We look among 9 crystals that contain sulfur for one whose Debye temperature is 143 K, to within 7 K. Each candidate is calculated separately with PBEsol in GPAW. From earlier calculations, the volume per atom of each candidate is already known:

```json
[
  {"candidate": "ZnCd2SeS2", "structure": "P3m1", "volume per atom (Å³)": 23.814},
  {"candidate": "Hg4Te3S", "structure": "Pmm2", "volume per atom (Å³)": 32.110},
  {"candidate": "SnS", "structure": "rock salt", "volume per atom (Å³)": 23.559},
  {"candidate": "ScS", "structure": "rock salt", "volume per atom (Å³)": 17.040},
  {"candidate": "Hg4Se3S", "structure": "P3m1", "volume per atom (Å³)": 28.198},
  {"candidate": "CsKS", "structure": "P4/nmm", "volume per atom (Å³)": 34.508},
  {"candidate": "LaS", "structure": "rock salt", "volume per atom (Å³)": 24.501},
  {"candidate": "Cd6TeSe3S2", "structure": "P3m1", "volume per atom (Å³)": 27.747},
  {"candidate": "Zn2SeS", "structure": "P-4m2", "volume per atom (Å³)": 20.708}
]
```

In earlier results for crystals that contain sulfur, volume per atom and Debye temperature mostly move in opposite directions: a larger volume per atom, a lower Debye temperature. That tells us where to look.

The first run, for LaS, gives 313 K. Since that is too high, we pick a crystal with a larger volume per atom, namely Hg4Te3S at 32.110 Å³. It gives 140 K. So this is the crystal we were looking for.